# Search for the pressure at which Sr2MgReO6 (Fm-3m) reaches a given volume per atom

For Sr2MgReO6 (Fm-3m), the pressure is varied until the volume per atom comes to 11.3 Å³ within 0.1 Å³. Runs use UPET with PET-OMat-S. Each run must use one of the following settings: 0, 5, 10 and 20 GPa.

At 10 GPa, the first calculation gives 11.9 Å³. So far the value is too high. Given that pressure lowers the volume per atom, 20 GPa is run next and produces 11.3 Å³. That is close enough to 11.3 Å³, and no further runs are made.